### Finding the biaxial strain in the (001) plane at which CsRbSiI5Br (Imm2) reaches a target band gap

For CsRbSiI5Br (Imm2), we searched for the biaxial strain in the (001) plane yielding a band gap of 0.570 eV within 0.006 eV, with each run calculated at the r2SCAN level in VASP. Runs can be carried out only at 0, +0.8, +1.6 and +2.4 %, with no intermediate settings.

Starting at +2.4 %, we obtain 0.698 eV.

With the first run placed at one end of the range of settings and its result too high, all remaining candidates lie on a single side. Among them, +1.6 % comes next, and it gives 0.690 eV.

Moving in the same direction to +0.8 %, since the last step had not gone far enough, we find 0.636 eV.

A straight line through the last two runs reaches the target at about -0.18 %. The nearest available setting is 0 %, which gives 0.573 eV.

The value is within the tolerance, which ends the search.